### Finding the biaxial strain in the (001) plane that gives Si3Ge3N8 (Imm2) the wanted mean nearest-neighbour distance

This entry tracks the search for the biaxial strain in the (001) plane that brings the mean nearest-neighbour distance of Si3Ge3N8 (Imm2) to 1.8531 Å, within 0.0010 Å, using PBEsol calculations in SIESTA. The available runs cover -2, -1, 0, +1 and +2 %, and nothing in between or beyond.

We start at 0 %, which gives 1.8677 Å.

The value so far is too high. Since stretching a crystal usually moves its atoms apart, the next setting to try is −2 %, which gives 1.8525 Å.

That result is within the tolerance, which ends the search.

For exactly 1.8531 Å, interpolation between the runs suggests about −1.92 %.